Target: a minimum direct gap of 2.16 eV (tolerance 0.01 eV) for HfSnO4 (Cmmm), to be reached by adjusting the biaxial strain in the (001) plane. Method PBE, code FLEUR. Before these calculations, all structures were relaxed with PBEsol. Calculations are limited to 0, +1, +2 and +3 %.

Starting at 0 % gives 2.42 eV. The value from the first run, taken at a range limit, exceeds the target. The search continues on the one open side with +2 %, which gives 2.25 eV. The last two results, joined by a straight line, reach the target at about +3.1 %. At +3 %, the nearest available setting, the result is 2.16 eV. That meets the target of 2.16 eV. Search complete.